**Finding the biaxial strain in the (0001) plane that gives Ge (P6_3/mmc) a target maximum zone-centre phonon frequency without LO shift**

The target is a maximum zone-centre phonon frequency without LO shift of 243.10 cm⁻¹ for Ge (P6_3/mmc), with a tolerance of 1.00 cm⁻¹, and the setting to be varied is the biaxial strain in the (0001) plane. The calculations are done with GFN1-xTB in tblite. Only the settings -1.2, 0, +1.2 and +2.4 % are available for the runs.

At +2.4 %, the first run gives a value of 216.51 cm⁻¹. The search began at one of the two extreme settings, and the value obtained there was too low. This leaves only the settings on a single side as options, and 0 % was run next. It gave 232.22 cm⁻¹. By a linear estimate from the two most recent runs, the target lies at about −1.7 %. The calculation at the nearest available setting, −1.2 %, gives 243.03 cm⁻¹. This is close enough to the target to end the search, which took three runs in total.